This section records a search for the shear strain between [1-100] and [11-20] that brings the band gap of LaAlO3 (R-3c) to 3.839 eV, with a tolerance of 0.040 eV. All runs use PBEsol+D3(BJ) in Quantum ESPRESSO 7.5. Calculations are available only at the following settings: 0, +0.75, +1.5 and +2.25 %.

The search begins at 0 %, which gives 3.925 eV. The first run was made at a setting at one end of the range, and its value was too high, so only settings on one side remain. The next run therefore uses +1.5 %, which gives 3.678 eV. Drawing a straight line through the last two results gives about +0.52 % for the target. The run is made at +0.75 %, the nearest available setting, and yields 3.729 eV. Between the adjacent settings 0 % and +0.75 % the result passes through the target of 3.839 eV, but neither value is within the tolerance, so no setting is found. Of the two, 0 % comes closest, at 3.925 eV. By linear interpolation the target corresponds to approximately +0.33 %.